# Searching crystals that contain indium for a wanted band gap

We look for a band gap of 1.08 eV, to within 0.10 eV, among 9 crystals that contain indium, calculating the candidates one by one with B3LYP in VASP. We took the crystal structures as relaxed beforehand with PBE.

The table below lists the known mean atomic mass of each candidate.

\begin{tabular}{lr}
\hline
candidate & mean atomic mass (u) \\
\hline
InP (zinc blende) & 72.90 \\
GaInSbAs (P3m1) & 95.31 \\
GaIn3P4 (P-43m) & 67.26 \\
GaInN2 (P-4m2) & 53.14 \\
Sc2AlInO6 (R3) & 32.77 \\
GaIn3N4 (P-43m) & 58.78 \\
AlGa2In2As5 (Cm) & 77.07 \\
Ga3InAs4 (P-43m) & 77.96 \\
ScInO3 (P6\_3/mmc) & 41.55 \\
\hline
\end{tabular}

To choose the next candidate, we rely on a trend seen in earlier results for crystals that contain indium: a higher mean atomic mass mostly comes with a smaller band gap. Starting with InP, we get 1.47 eV. The value is too high. Ga3InAs4 has a higher mean atomic mass, namely 77.96 u, so it comes next, giving 0.81 eV. A straight line through the last two results puts the target at a mean atomic mass of about 75.89 u. Of the candidates left, AlGa2In2As5 comes nearest (77.07 u), and it gives 1.07 eV. With this result inside the tolerance, the search has found its crystal after three runs.